Li2Si2O5 (Ccc2): reaching a target band gap by varying the share of Si replaced by Ge

At which share of Si replaced by Ge does the band gap of Li2Si2O5 (Ccc2) reach 4.05 eV, within 0.09 eV? We answer this with calculations using LDA in Quantum ESPRESSO. The calculations can be done only at 0, 25, 50, 75 and 100 %.

We begin with 50 %. This gives 4.25 eV. The result is above the target. We do not yet know the direction. A second run at 75 % gives 3.79 eV. The settings 50 % and 75 % sit next to each other, and 4.05 eV lies between their results. The tolerance is not met by either. The nearest result is 4.25 eV, from 50 %. A straight line through both results crosses 4.05 eV at about 61 %.